This section searches for the biaxial strain in the (0001) plane at which W3MoSe6S2 (P3m1) has a volume per atom of 18.99 Å³, within 0.05 Å³. The runs use GFN1-xTB in tblite. No values are stored for settings other than -1.6, -0.8, 0, +0.8 and +1.6 %.

Starting at 0 % gives a value of 18.49 Å³. So far the result is too low, and stretching a crystal usually gives it more volume. This points to +0.8 % as the next setting. It gives 18.74 Å³. By a linear estimate from the last two runs, the target lies at about +1.60 %. Running at +1.6 %, the nearest available setting, gives 19.00 Å³. Since this lies within the tolerance of the target, no further runs are needed.